For BaSrZr2O6 (Amm2), we look for the biaxial strain in the (001) plane at which the mean nearest-neighbour distance comes to 2.2324 Å, allowing 0.0020 Å either way. We use PBEsol in VASP 6.6.1 for each calculation. The available settings are -1, 0, +1 and +2 %, and runs can only be done at these values.

The calculation at +1 % comes first and gives 2.2230 Å. The current result is too low. We can use what we know, namely that stretching a crystal usually moves its atoms apart, to pick +2 % as the next setting. It gives 2.2338 Å. That is close enough to the target of 2.2324 Å, so the search stops here after two runs.